### Finding the biaxial strain in its plane that gives NbSO (single layer) a target mean nearest-neighbour distance

This workflow looks for the biaxial strain in its plane that brings the mean nearest-neighbour distance of NbSO (single layer) to 2.228 Å, with a tolerance of 0.002 Å. The calculations use PBEsol in VASP 6.6.1. Runs are available only at the following settings: -2.4, -1.2, 0, +1.2 and +2.4 %.

The starting point is -1.2 %, and the result there is 2.195 Å. The next setting follows from the fact that stretching a crystal usually moves its atoms apart. Since the value so far is too low, the run is made at 0 %, and the result is 2.205 Å.

A linear estimate from the last two results places the target near +2.8 %. The next run is therefore at +2.4 %, the closest setting available, and it gives 2.227 Å. That is close enough to the target of 2.228 Å, and the search stops after three runs.

For reference, the following table gives each run in sequence, as it was performed.

```
strain (%)  mean nearest-neighbour distance (Å)
-1.2                                      2.195
0                                         2.205
2.4                                       2.227
```